This search runs through 14 crystals that contain silicon, one LDA (VWN) calculation in FLEUR MaX-R8.1 at a time, until a minimum direct gap of 1.177 eV, within 0.200 eV, turns up. We take the structures as relaxed with PBEsol and do not relax them again.

Below, each candidate appears with its known mean atomic mass.

```
candidate    structure  mean atomic mass (u)
ZrSiC2             R3m                 35.83
Ge2SiN4          I-42d                 32.77
Si3N4            I-43d                 20.04
Si5GeN8          F-43m                 23.22
Si5SnN8           R-3m                 26.51
ZnSiN2            P3m1                 30.37
Si3GeO8           C2/m                 23.74
TiSiO4            P2/c                 23.32
SiC           wurtzite                 20.05
Mg4SiGeO8        F-43m                 23.28
SiC        zinc blende                 20.05
YScSi2O7            C2                 27.46
MgSiO3             R3c                 20.08
HfSi5N8          F-43m                 30.78
```

Among crystals that contain silicon, a higher mean atomic mass mostly goes with a smaller minimum direct gap, according to earlier results. The search uses this to pick its next candidate.

We begin with Mg4SiGeO8, which gives 3.885 eV. To bring the value down, we try ZrSiC2, with a mean atomic mass of 35.83 u, which is higher. It returns 0.956 eV. A linear estimate places the target at a mean atomic mass of about 34.88 u. The candidate nearest to that is Ge2SiN4, at 32.77 u, and it gives 2.688 eV. For a crystal that meets the target of 1.177 eV, the results and the search rule call for a mean atomic mass from 32.77 u to 35.83 u. That is where the search stops, because no untried candidate falls in the range. The closest value so far, 0.956 eV, belongs to ZrSiC2.